## Picking one of the crystals that contain bismuth by its Debye temperature

Task: which of 9 crystals that contain bismuth has a Debye temperature of 120.93 K, within 10.00 K? We calculate the Debye temperature with MACE-MPA-0 in MACE, one candidate at a time.

Earlier calculations provide one more number per candidate, the mean nearest-neighbour distance. See the table.

```
candidate           mean nearest-neighbour distance (Å)
ScAu2BiO4 (P-3m1)                                  2.11
YSc2BiO6 (P-6m2)                                   2.13
AlFe2BiO6 (R3)                                     2.00
BaSrBiSb5 (P4/mmm)                                 3.49
CsBiO2 (R-3m)                                      2.63
RbRu2BiO6 (P4/mmm)                                 2.14
Ba2PbBiO6 (C2/m)                                   2.32
InBi (wurtzite)                                    2.94
LuBi2ClO4 (P4/mmm)                                 2.40
```

Earlier results for crystals that contain bismuth show a pattern. Those with a larger mean nearest-neighbour distance mostly have a lower Debye temperature. This guides our choice. We start with LuBi2ClO4. Its Debye temperature comes out as 247.18 K. The value is above the target. So the next crystal should have a larger mean nearest-neighbour distance. InBi has 2.94 Å, and it gives 131.39 K. This is too high. So we pick a crystal with a larger mean nearest-neighbour distance: BaSrBiSb5, with 3.49 Å. It gives 125.75 K. This matches the target of 120.93 K. The search ends here.